For 10 crystals of space group F-43m that contain thallium, the elastic constant C12 is calculated with PET-OMat-S in UPET, candidate by candidate, until one reaches 44.07 GPa within 2.00 GPa. For each candidate, the mean nearest-neighbour distance is already known from earlier calculations:

\begin{tabular}{lr}
\hline
candidate & mean nearest-neighbour distance (Å) \\
\hline
K2InTl & 3.565 \\
TiMnTlPt & 2.805 \\
LiTlCuAu & 2.797 \\
MgScTlAg & 3.011 \\
Li2InTl & 3.061 \\
MgTiTlAg & 2.945 \\
Na2InTl & 3.283 \\
Mg2AlTl & 3.091 \\
Mg2GaTl & 3.103 \\
Mg2InTl & 3.222 \\
\hline
\end{tabular}

Earlier results for crystals of space group F-43m that contain thallium show that those with a larger mean nearest-neighbour distance mostly have a lower elastic constant C12. The search uses this to choose the next candidate.

The first candidate is LiTlCuAu, with an elastic constant C12 of 61.36 GPa. The result is too high, so the next candidate has a larger mean nearest-neighbour distance: MgTiTlAg, with 2.945 Å. It gives 64.56 GPa. Against expectation, MgTiTlAg moves the result away from the target. Since mean nearest-neighbour distance does not account for everything, the search proceeds. To lower the result, the search moves to a larger mean nearest-neighbour distance, choosing Mg2GaTl (3.103 Å). Its result is 43.74 GPa. With this value inside the tolerance, the crystal is the one sought, and the workflow finishes after three runs.